The density of NbN (WC type) depends on the biaxial strain in the (0001) plane. The aim is a value of 7.96 g/cm³, within 0.02 g/cm³. The runs use PET-MAD-S 1.6 in UPET. Calculations are available only at -1, 0, +1 and +2 %.

The search starts at 0 %. The result is 8.10 g/cm³. A result that is too high calls for a change of setting. The change is chosen because stretching a crystal usually lowers its density. +1 % is taken next. It yields 7.97 g/cm³. The tolerance is met. The search took two runs in total.